The search covered 12 crystals that contain molybdenum, and the aim was a mean nearest-neighbour distance of 2.70 Å, within 0.02 Å. The mean nearest-neighbour distance was obtained for each candidate in turn with rev-vdW-DF2 in CP2K.

Already known for all candidates was the mean atomic mass, as shown in the following table.

```
candidate	mean atomic mass (u)
PtMoS4 (C2/m)	69.9
HfMoCN (P3m1)	75.1
WMoSe4 (P-6m2)	99.3
W3MoTe8 (P-6m2)	139.0
MoAs2 (I4/mmm)	81.9
TiMoTe3Se (P3m1)	100.9
ZrMoCN (P3m1)	53.3
TiMoCN (P3m1)	42.5
TaMoSe2S2 (P-6m2)	83.2
ReWMo2S8 (Pmm2)	68.2
WMoSb2I2 (P-6m2)	129.5
WMo3S12 (P4)	53.5
```

Earlier results for crystals that contain molybdenum had shown that those with a higher mean atomic mass mostly had a larger mean nearest-neighbour distance, and this guided the choice.

The first crystal calculated was PtMoS4. Its mean nearest-neighbour distance came out at 2.42 Å. Too low a value led to WMoSe4, whose mean atomic mass of 99.3 u was higher. The calculation gave 2.55 Å. A straight line through the two most recent results met the target at a mean atomic mass of about 133.2 u. Since WMoSb2I2 came nearest with 129.5 u, it was taken next and gave 2.84 Å. This was too high, so a crystal with a lower mean atomic mass was taken next: TiMoTe3Se, whose mean atomic mass was 100.9 u. It gave 2.71 Å. It was thus the crystal that had been looked for, with a result matching the target of 2.70 Å.